We want the shear strain between [0001] and [11-20] at which Li2TaSbO6 (R3) has a minimum direct gap of 3.232 eV. A tolerance of 0.007 eV is allowed. The runs use LDA in GPAW 26.7.0 with local orbitals. These calculations start from structures relaxed with PBEsol. Runs are possible only at 0, +1.5, +3 and +4.5 %.

First run: 0 %. Result: 3.272 eV. The first run used the setting at one end of the range, and its value came out too high. Only settings on one side remain, so +3 % is next. It gives 3.217 eV. Draw a straight line through the last two points. It hits the target near +2.2 %. The next run is at +1.5 % and gives 3.254 eV. We stop here with no setting found. The results for +1.5 % and +3 % lie on either side of 3.232 eV, and no setting lies between them. Both miss the tolerance. The closest result is 3.217 eV, from +3 %. The target would be reached at about +2.4 % on a straight line.